Minimum direct gap of CuSbS2 (Pnma) as a function of strain along [001] under uniaxial stress

Runs in VASP 6.6.1 with PBEsol are used to find the strain along [001] under uniaxial stress at which the minimum direct gap of CuSbS2 (Pnma) comes to 1.01 eV, to within 0.01 eV. No setting other than -0.5, 0, +0.5 and +1 % can be run.

First run at 0 %: the result is 0.94 eV.

This falls short, but a single run gives no direction. A second run, at +1 %, gives 1.01 eV.

The result is within the tolerance. The search is complete after two runs.